### Reaching a set volume per atom in CsO2 (I4/mmm) by adjusting the biaxial strain in the (001) plane

This section searches for the biaxial strain in the (001) plane at which CsO2 (I4/mmm) has a volume per atom of 22.47 Å³, within 0.10 Å³. The runs use PBEsol in VASP. The data set covers -1.2, 0, +1.2 and +2.4 % and no intermediate settings.

At 0 %, the starting run gives 22.25 Å³.

The value so far is too low. Since stretching a crystal usually gives it more volume, the next run uses +1.2 %, which gives 22.75 Å³. Between 0 % and +1.2 %, two neighbouring settings, the results bracket 22.47 Å³, but neither is within the tolerance. 0 % is the nearer of the pair and gives 22.25 Å³. Drawing a straight line between the two results suggests that the target would be reached at about +0.5 %.